For SiO2 (P3_221), we search for the thickness of a film with (0001) faces that yields a mean nearest-neighbour distance of 1.576 Å, allowing a deviation of 0.001 Å. Each trial is a calculation with PBEsol in Quantum ESPRESSO 7.5. The calculations, however, can only be carried out at 5.5, 7.3, 9.1 and 10.9 Å, and at no other settings.

A first calculation at 9.1 Å returns 1.593 Å. The value so far lies above the target. Since one run cannot show the direction to go, we try 7.3 Å next and obtain 1.587 Å. Since the value moved toward the target but fell short, we go on to 5.5 Å and obtain 1.576 Å. This meets the target of 1.576 Å within the tolerance, and so the search is finished.